Here is how I searched 15 crystals of space group C2/m that contain nitrogen for an effective electron mass of 0.96 mₑ, to within 0.03 mₑ. Each candidate was calculated separately with r2SCAN in the unnamed code. Here is the minimum direct gap for each candidate, taken from earlier calculations:

| candidate | minimum direct gap (eV) |
|---|---|
| Y2C3N6 | 2.967 |
| Mg2ZnC3N6 | 3.714 |
| Sc4Al3N7 | 1.651 |
| Sc2Al2InN5 | 2.429 |
| Sc2Ga2InN5 | 2.472 |
| YIn4N5 | 0.968 |
| TaZn2N3 | 1.378 |
| Sc2AlIn2N5 | 2.043 |
| YGa4N5 | 2.030 |
| AlIn2N3 | 1.738 |
| YSc4AlN6 | 1.052 |
| La2SeNF | 2.676 |
| Mg2TaN3 | 1.915 |
| LuYSc8Ga2N12 | 0.705 |
| Y2Sc2InN5 | 1.595 |

Among crystals of space group C2/m that contain nitrogen, a larger minimum direct gap has mostly gone with a larger effective electron mass in earlier results. I let that steer which candidate to try. For Sc2AlIn2N5, my first calculation, I got 0.55 mₑ. As the last result was too low, the search moved to a larger minimum direct gap and took Y2C3N6 (2.967 eV), giving 0.80 mₑ. A straight line through the last two results puts the target at a minimum direct gap of about 3.558 eV. Of the crystals left, Mg2ZnC3N6 comes nearest (3.714 eV), and it gave 0.95 mₑ. So this one fits, and I did not need to look further.